# Target lattice parameter c for Nb3V2N5 (R-3m): a search over pressure

Using PET-OMat-S in UPET, I look for the pressure at which Nb3V2N5 (R-3m) reaches a lattice parameter c of 37.418 Å, within 0.010 Å. Runs are available at 0, 2, 4 and 6 GPa and at no other settings.

At 0 GPa, the result is 37.574 Å. Result so far: too high. It is known that pressure usually shortens the lattice parameters, which points to 4 GPa. That run gives 37.417 Å.

This meets the target within the tolerance, which ends the search after two runs. By interpolation, the setting for exactly 37.418 Å is about 3.97 GPa.